Finding the pressure that gives GaP (R-3m) a chosen density

The task is to find the pressure at which GaP (R-3m) has a density of 4.3 g/cm³, give or take 0.1 g/cm³. We use PBEsol in CP2K and try one setting after another. Only 0, 4, 8 and 12 GPa are available as settings for the runs, and any answer must be chosen from among them.

At 0 GPa, the starting point of the search, the result is 4.1 g/cm³. Since the result so far is too low and since pressure raises the density, the sensible next step is 8 GPa. Running it gives 4.5 g/cm³. If we draw a straight line through the two most recent results, it meets the target near 4.0 GPa. We therefore run at 4 GPa, the closest available setting, and get 4.3 g/cm³. That result is close enough to the target, 4.3 g/cm³, and the search ends after three runs.